Target formation energy -1.9810 eV/atom, tolerance 0.0900 eV/atom, among 10 crystals that contain tungsten. Calculations one candidate at a time, PBEsol in Quantum ESPRESSO. Known in advance for all candidates: the mean atomic mass.

```
candidate	structure	mean atomic mass (u)
TaWGe	P3m1	145.8
Rb3W	Fm-3m	110.1
TiCr2WC2	P4mm	60.0
WP	P6_3/mmc	107.4
WMoB2	I-4m2	75.4
TaWN2	P4/mmm	98.2
ReW2O9	P4/mmm	58.2
HfWO5	Pmc2_1	63.2
ZrW2	cubic Laves	153.0
WPbO4	I4_1/a	75.8
```

Guide for the search: in crystals that contain tungsten, earlier results pair a higher mean atomic mass mostly with a higher formation energy. The first candidate, Rb3W, gives 2.0799 eV/atom. The result is too high. The next candidate is ReW2O9, with a lower mean atomic mass of 58.2 u. It gives -2.0195 eV/atom. With -2.0195 eV/atom, ReW2O9 meets the target. Runs made: two runs.